# Finding the biaxial strain in the (001) plane that gives ScAlO3 (C2/m) a chosen mean nearest-neighbour distance

Our question is at what biaxial strain in the (001) plane the mean nearest-neighbour distance of ScAlO3 (C2/m) reaches 1.810 Å, allowing a tolerance of 0.001 Å. To answer it, we run calculations with rigid-ion Morse in LAMMPS. Only -1.6, -0.8, 0, +0.8 and +1.6 % are available as settings for the runs, and any answer must be chosen from among them.

A first run at +0.8 % gives us 1.806 Å. With a value that is too low, we can use what physics tells us to pick the next setting. In this case stretching a crystal usually moves its atoms apart, which points toward +1.6 %, and that setting gives 1.810 Å. This is close enough to 1.810 Å to count as a match, so no further runs are needed. In total we made two runs.